# Which of the crystals that contain aluminium has the required effective hole mass

The task is to find which of 8 crystals that contain aluminium has an effective hole mass of 0.38 mₑ, within 0.01 mₑ. The effective hole mass is computed with LDA in Quantum ESPRESSO 7.5, one candidate at a time. The structures used here were first relaxed with r2SCAN. The tabulated values were then calculated on those fixed structures.

From earlier calculations, the minimum direct gap of each candidate is already known:

| candidate | minimum direct gap (eV) |
|---|---|
| InAlN2 (R3m) | 0.834 |
| ScAl2B5P8 (Cm) | 0.354 |
| Sc5Al3N8 (P3m1) | 1.804 |
| Al7Sb2As2P3 (R3m) | 0.593 |
| Al4AsP3 (Pm) | 1.648 |
| ZnAlSbTe (R3m) | 0.956 |
| AlGa4In3N8 (Pm) | 0.769 |
| LaTiAlPbO6 (P4_2/mmc) | 2.293 |

For crystals that contain aluminium, previous results indicate that the effective hole mass mostly rises with the minimum direct gap: a larger minimum direct gap tends to mean a larger effective hole mass. The choice of candidate follows this trend.

The first candidate is Al7Sb2As2P3, and its effective hole mass comes out at 0.26 mₑ. The result falls short, so we pick ZnAlSbTe, with a larger minimum direct gap of 0.956 eV. Its result is 0.17 mₑ. ZnAlSbTe went the wrong way, contrary to the rule of thumb. Clearly the minimum direct gap does not decide everything here, and we carry on. Since the value is too low, the next choice is Al4AsP3, whose minimum direct gap of 1.648 eV is larger. It yields 0.38 mₑ. The calculation for Al4AsP3 gives 0.38 mₑ, which meets the target. We stop here after three runs.